Finding the pressure at which NbAlRu2 (Heusler) reaches a target lattice parameter a

At which pressure does the lattice parameter a of NbAlRu2 (Heusler) reach 6.1849 Å, within 0.0020 Å? This section answers the question with PET-OMat-S calculations in UPET 0.3.1. Calculations are available only at 0, 1.5, 3 and 4.5 GPa.

The search starts at 0 GPa, where the result is 6.1971 Å. It is known that pressure usually shortens the lattice parameters. Given a result that is too high, the search continued with 3 GPa, which gave 6.1702 Å. From a linear estimate through the last two points, the target lies at about 1.4 GPa. The next run therefore uses 1.5 GPa and gives 6.1835 Å. This meets the target 6.1849 Å within the tolerance, and no further run is needed.